Which biaxial strain in the (0001) plane gives LaGdO3 (P3m1) the strain normal to the plane I wanted

At what biaxial strain in the (0001) plane does LaGdO3 (P3m1) reach a strain normal to the plane of 2.10 %, within 0.20 %? I worked it out with MACE-MPA-0 calculations in MACE 0.3.16. The only settings I can do runs at are -2, -1, +1 and +2 %.

At +2 % the first calculation gives −2.25 %.

The current value is too low. I went to +1 % because a crystal that is stretched in a plane usually gets thinner across it, and that run returned −1.09 %.

A linear estimate from the last two runs gives roughly −1.8 %, so the next run was at −2 %, the closest I can do, with 2.15 %.

This is close enough to 2.10 %, so no further runs were needed.